Tuning the density of Al2In3As2P3 (Cm) by changing the biaxial strain in the (001) plane

In this example we wanted to know at which biaxial strain in the (001) plane the density of Al2In3As2P3 (Cm) reached 4.434 g/cm³, within 0.007 g/cm³. We answered this with PBEsol calculations in VASP 6.6.1. We could only run calculations at -1.5, -0.75, 0, +0.75 and +1.5 %, so we limited the search to these settings.

We started at 0 % and got 4.394 g/cm³. At this point the value was too low. We knew that stretching a crystal usually lowers its density, so we chose -0.75 % as the next setting, on the side that this pointed to. It gave 4.431 g/cm³. That was close enough, and the search ended here.